This memo records a search for the pressure at which Pt3Sn (Cu3Au type) has a lattice parameter a of 4.049 Å, within 0.002 Å, using PBE in CP2K. Runs are available only at the following settings: 0, 2, 4 and 6 GPa.

Run 1 at 0 GPa: 4.076 Å.

Pressure usually shortens the lattice parameters. With the value too high, this points to 2 GPa as the next setting. Result: 4.062 Å.

A straight line through the last two runs reaches the target at about 3.9 GPa. The nearest available setting is 4 GPa, which gives 4.049 Å.

This is within tolerance of the target, and the search ends.